Picking a crystal from crystals that contain tantalum by its Young's modulus

We search 10 crystals that contain tantalum for a Young's modulus of 372.2 GPa, within 5.0 GPa, running SevenNet-l3i5 in SevenNet for one candidate at a time.

The table below lists the volume per atom for each candidate, taken from earlier calculations.

| candidate | volume per atom (Å³) |
|---|---|
| TaFeSb (half-Heusler) | 17.61 |
| TaCo2Ru (P4/mmm) | 13.21 |
| Ta3NbIr4 (I4/mmm) | 16.18 |
| Ta2Nb3N5 (C2/m) | 11.02 |
| Na3Ta2NbO9 (P-3m1) | 12.72 |
| TaNb3Ge4Sb2As2 (I4mm) | 18.43 |
| LiTaO3 (R-3c) | 10.99 |
| BaTaNO2 (P4/mmm) | 14.18 |
| Ba2TaRuO6 (Fm-3m) | 13.85 |
| TaWCN (Pmm2) | 10.70 |

Among crystals that contain tantalum, a larger volume per atom has mostly gone with a lower Young's modulus in earlier results, and this guides which candidate we try.

For Ta2Nb3N5, the first crystal calculated, the Young's modulus is 216.8 GPa.

The result is below the target, which points to a crystal with a smaller volume per atom. For TaWCN, with a volume per atom of 10.70 Å³, the value obtained is 372.6 GPa.

The value is within the tolerance, so the search ends with this crystal after two runs.